To locate the share of Pt replaced by Pd at which PtSi (Pnma) attains a Debye temperature of 389 K within 4 K, we performed PBEsol calculations in the unnamed plane-wave code at several settings. The setup permits computations at 0, 25, 50, 75 and 100 %, and no further settings are included in the series.

At 0 %, the starting point of the search, the result is 333 K. With the first run placed at the outermost setting and its result below the target, every remaining candidate lies on one side. The next step is 50 %, and it gives 372 K. The linear estimate from the last two runs places the target at roughly 72 %, so the next run is made at 75 %, the nearest setting available. It gives 389 K. Since this falls inside the tolerance, the search ends, after three runs in total.